Calculations with PBE in Quantum ESPRESSO were used to find the biaxial strain in the (001) plane at which ZnTe (zinc blende) attains a band gap of 0.91 eV, within 0.01 eV. Runs are restricted to the settings 0, +0.75, +1.5 and +2.25 %.

Initially, a value of 1.04 eV was obtained at +0.75 %.

As the value was too high and the direction of change was not yet known, a second run was made at +2.25 %. It gave 0.90 eV. The target is thus reached at +2.25 %, with 0.90 eV.